The question was which of 9 crystals that contain titanium would reach a band gap of 2.073 eV, to within 0.100 eV. To answer it, the band gap was calculated for one candidate after another with PW91, using GPAW 26.7.0. All crystals had first been relaxed with PBE, and these structures were then used for the calculations. The table below gives the mean atomic mass of every candidate, which was known before the search.

| candidate | structure | mean atomic mass (u) |
|---|---|---|
| TiSnPb2O6 | Pmm2 | 67.7 |
| TiTa3C4 | Pmmm | 79.8 |
| TiPbSO2 | P4/mmm | 63.8 |
| ZrTiZn2O6 | R3 | 36.6 |
| TiGe2SnO6 | Amm2 | 40.8 |
| TiMoN | R3m | 52.6 |
| HfTiSi2Ge2 | C2 | 71.3 |
| ZrTiO4 | Cmmm | 33.8 |
| NaZrTiBiO6 | Cm | 46.7 |

Earlier results showed a trend for crystals that contain titanium: those with a higher mean atomic mass mostly had a smaller band gap. This guided which candidate was tried.

First, TiTa3C4 was calculated, giving a band gap of 0.000 eV. The value was too low. The next candidate therefore had a lower mean atomic mass: TiMoN, with 52.6 u, which gave 0.000 eV. To bring the value up, a candidate with a lower mean atomic mass was needed. The choice was ZrTiO4, at 33.8 u, and its result was 2.078 eV. This matched the target of 2.073 eV, and the search was stopped.